Problem: find the pressure for which the calculated lattice parameter b of La2V2O9 (C2/m) lies within 0.0030 Å of 3.7521 Å. Method: SevenNet-l3i5, in SevenNet 0.13.0. Only the following settings are available for runs: 0, 2.5, 5, 7.5 and 10 GPa.

Starting at 0 GPa, we find 3.7656 Å.

At this stage the value is too high. Physics helps with the next step: pressure usually shortens the lattice parameters. We therefore choose 2.5 GPa, which gives 3.7508 Å.

The value falls within the tolerance, so no further runs are needed. In all, the search took two runs.